This section finds the biaxial strain in the (0001) plane that gives Zr2PtS6 (P-31m) a reflectance at 589 nm of 38.6 %, within 0.1 %. All runs used r2SCAN+D3(BJ) as implemented in VASP. Only -1, 0, +1 and +2 % are available as settings for the runs.

Starting at 0 %, we obtain 39.3 %.

Since the result is too high, we tried −1 % to see the trend. It gives 38.6 %.

The target was 38.6 %, and this result is within the tolerance. The search ended after two runs.